The question here is which of 10 crystals of space group P3m1 has a volume per atom of 15.179 Å³, within 0.800 Å³. The volume per atom is calculated one candidate at a time with SevenNet-0 in SevenNet 0.13.0.

To guide the choice, the table below gives the known mean atomic mass of every candidate.

\begin{tabular}{lr}
\hline
candidate & mean atomic mass (u) \\
\hline
Mg3TeS2 & 44 \\
Li3LaAsP & 44 \\
In3SbAsP & 95 \\
AlGa3In2Sb6 & 100 \\
ZrTiVN3 & 39 \\
Zn2TeS & 73 \\
In3TlN4 & 76 \\
Zn7HgTe2S6 & 69 \\
ZnCoSO & 43 \\
FeCo4Ni & 58 \\
\hline
\end{tabular}

Since earlier results for crystals of space group P3m1 show that a higher mean atomic mass mostly goes with a larger volume per atom, the mean atomic mass serves as a guide in this search. Starting with Mg3TeS2, we obtain a volume per atom of 26.513 Å³. Since the value is too high, the next candidate is ZrTiVN3, with a lower mean atomic mass of 39 u. Its result is 10.231 Å³. A straight line through the last two results places the target at a mean atomic mass of about 41 u. The closest remaining candidate is ZnCoSO (43 u), which gives 15.335 Å³. Since this is within the tolerance of the target, no further crystals need to be examined.